Calculations with PBE+SOC in Elk 10.4.9 are run on 9 crystals with the Heusler structure, one after the other, until one has a Fermi velocity of 7.1 ×10⁵ m/s within 0.2 ×10⁵ m/s. All structures had first been relaxed using PBEsol.

The table below gives the known mean atomic mass for each candidate.

```
candidate	mean atomic mass (u)
LiIn2Ru	84.4
Zn2CuAu	97.8
ScZn2Au	93.2
MnAlAu2	119.0
AlRu2Mo	81.3
LuInCu2	104.2
LuInAg2	126.4
LuInAu2	170.9
LiY2Ru	71.5
```

Earlier results for crystals with the Heusler structure show that those with a higher mean atomic mass mostly have a higher Fermi velocity. This guides the choice. A first calculation on ScZn2Au gives 6.2 ×10⁵ m/s. To bring the value up, a crystal with a higher mean atomic mass is chosen. This is LuInCu2 (104.2 u), which gives 7.1 ×10⁵ m/s. This crystal is the one that was looked for.